Which biaxial strain in the (0001) plane gives InAg3Au (R3m) the strain normal to the plane we want

I search for the biaxial strain in the (0001) plane that gives InAg3Au (R3m) a strain normal to the plane of 1.347 %, within 0.300 %. The runs use PBEsol in VASP. Keep in mind that the setup allows -3, -1.5, +1.5 and +3 % and nothing else.

At +3 %, the first run comes out at -2.868 %.

At this point the result is too low, and a crystal that is stretched in a plane usually gets thinner across it. That points to -1.5 %, and the run there gives 1.379 %.

This meets the target 1.347 % within the tolerance, so no further runs are needed.

Interpolating between the runs, exactly 1.347 % would come at about -1.47 %.